Target volume per atom across crystals that contain lithium

Which of 13 crystals that contain lithium has a volume per atom of 8.62 Å³, within 0.90 Å³? The volume per atom is calculated with PET-MAD-S 1.6 in UPET, one candidate at a time. Known mean atomic masses of the candidates:

```
candidate   structure  mean atomic mass (u)
Rb2LiBiCl6     P4/mmm                 59.96
LiLaW2S8          I-4                 64.17
LiPt          WC type                101.01
BaLiSb          P-6m2                 88.68
Na6LiCuS4        C2/m                 28.06
LiPt            P2_13                101.01
Li2MgHg       Heusler                 59.69
CaLiTl2         F-43m                113.94
LiBF4           P-43m                 15.62
Li3N         P6_3/mmc                  8.71
Li2CO3           C2/m                 12.31
Cs2LiYCl6       Fm-3m                 57.44
Li2HfWO6           R3                 47.22
```

Within crystals that contain lithium, earlier results indicate that the volume per atom is mostly larger where the mean atomic mass is higher. This guides which candidate comes next.

For Na6LiCuS4, the first candidate, the volume per atom comes out as 22.38 Å³. Above the target. Next is Li3N, whose mean atomic mass is lower at 8.71 u, giving 8.40 Å³. That matches the target of 8.62 Å³, so this is the crystal sought. The search ends after two runs.